We want the biaxial strain in the (001) plane that brings the minimum direct gap of InAlN2 (Pmc2_1) to 2.258 eV, to within 0.004 eV. Calculations with HSE06@PBE in GPAW are used to find it. The relaxation of the structures was carried out with PBE, before the calculations reported here. In this workflow the setting can take the values 0, +0.8, +1.6 and +2.4 % and nothing in between.

A first run at 0 % yields 2.310 eV. With the first result too high and the first setting already at the edge of the range, there is only one direction left to search. Running +1.6 % next gives 2.260 eV. The result is within the tolerance, which ends the search.